We look for the biaxial strain in the (0001) plane that brings the strain normal to the plane of Al5GaP6 (P31m) to -0.677 %, with a tolerance of 0.070 %. Each run uses GFN1-xTB in tblite 0.8.0. You can run the calculation only at -1.6, -0.8, +0.8 and +1.6 %.

The search begins at +0.8 %, which gives -0.329 %. So far the result is too high. We know that a crystal that is stretched in a plane usually gets thinner across it. This tells us which side to search, and the next run uses +1.6 %, which gives -0.711 %. The value is within the tolerance, and the search ends after two runs.